The task is to find, among 10 crystals of space group Fm-3m, a crystal whose elastic constant C12 is 72.3 GPa, within 4.0 GPa. Each candidate is calculated in turn with PET-OMat-S as implemented in UPET. As a starting point, the table below gives the volume per atom of each candidate, taken from earlier calculations.

| candidate | volume per atom (Å³) |
|---|---|
| Li7Mo | 17.971 |
| La2MnCoO6 | 11.919 |
| Ba2CaTeO6 | 15.393 |
| K2CuPbBr6 | 33.519 |
| Cs2AlAgBr6 | 32.694 |
| AgAu7 | 17.919 |
| Ba2LuNbO6 | 15.131 |
| Rb2CuPbBr6 | 33.973 |
| Sr2MnFeO6 | 11.911 |
| Ca6PbBiN2 | 23.837 |

For crystals of space group Fm-3m, earlier results indicate that the elastic constant C12 is mostly lower when the volume per atom is larger. The search makes use of this.

We start with K2CuPbBr6, which gives 20.4 GPa. The value falls short of the target, so we turn to a smaller volume per atom and calculate Ca6PbBiN2 (23.837 Å³), which yields 28.8 GPa. The result lies below the target. Moving to a smaller volume per atom, we calculate Ba2CaTeO6 (volume per atom 15.393 Å³) and find 56.6 GPa. Because this is too low, the search moves to La2MnCoO6, a crystal with a smaller volume per atom of 11.919 Å³. Its result is 143.3 GPa. The last two results define a straight line that reaches the target at a volume per atom of about 14.764 Å³. The nearest candidate still available is Ba2LuNbO6, with 15.131 Å³, and its result is 72.3 GPa. The search thus ends with this crystal, which meets the target within the tolerance.